The question was which biaxial strain in the (001) plane gave Mn2AlO4 (I4_1/amd) a volume per atom of 11.005 Å³, within 0.007 Å³. It was answered with calculations using CHGNet 0.3.0 in the chgnet package. The set of settings at which runs could be made was restricted to 0, +0.5, +1 and +1.5 %.

Starting at 0 %, the calculated value was 10.957 Å³. The current value was too low, and stretching a crystal usually gives it more volume. Accordingly, +1 % was chosen as the next setting. Its run gave 11.055 Å³. Following a straight line through the last two points, the target was expected at about +0.49 %. The next run, at +0.5 %, gave 11.002 Å³. With the result within the tolerance around the target of 11.005 Å³, the search was complete after three runs.